# Selecting among crystals that contain gallium by their effective hole masses

I ask which of 10 crystals that contain gallium has an effective hole mass of 0.60 mₑ, within 0.02 mₑ, and calculate the effective hole mass one candidate at a time with r2SCAN in GPAW 26.7.0. The geometries come from an earlier relaxation with PBEsol, not from the method used for the properties. Earlier calculations give the band gap for each candidate, as summarised below.

| candidate | band gap (eV) |
|---|---|
| Ga5InP6 (Pmm2) | 1.7 |
| Ga4As3P (Pc) | 1.3 |
| ZnGa2Te4 (I-4) | 1.3 |
| Al2GaN3 (Immm) | 3.4 |
| Y2AlGa3In2O12 (R3) | 3.3 |
| Li2AlGaTe4 (I-4) | 2.0 |
| Ga3In2As5 (C2) | 0.6 |
| GaAgTe2 (I-42d) | 0.8 |
| Al2GaIn2As3P2 (Pm) | 1.3 |
| GaIn2N3 (P-3m1) | 0.9 |

Since earlier results for crystals that contain gallium mostly pair a larger band gap with a larger effective hole mass, I use the band gap to pick which candidate to try.

I start with Y2AlGa3In2O12, whose effective hole mass comes out as 1.94 mₑ. The result exceeds the target. I therefore choose GaIn2N3, whose band gap is smaller at 0.9 eV, and obtain 0.60 mₑ. I therefore take this crystal as the one I was looking for, since its result meets the target within the tolerance. In total I made two runs.